SnPbTeSe (P2_1/m): biaxial strain in the (100) plane required for a target density

Search over the biaxial strain in the (100) plane for SnPbTeSe (P2_1/m), target density 7.645 g/cm³, tolerance 0.020 g/cm³. Method PET-OMAD-S, program UPET. Available settings for the runs: -2.4, -1.2, 0, +1.2 and +2.4 %. No other values can be run.

Starting at +2.4 %, the result is 7.217 g/cm³. Current value: too low. Since stretching a crystal usually lowers its density, the next setting is +1.2 %. Result: 7.327 g/cm³. The last two runs, joined by a straight line, put the target near -2.3 %. At -2.4 %, the nearest setting, the result is 7.654 g/cm³. That meets the target 7.645 g/cm³ within tolerance. Search stopped after three runs.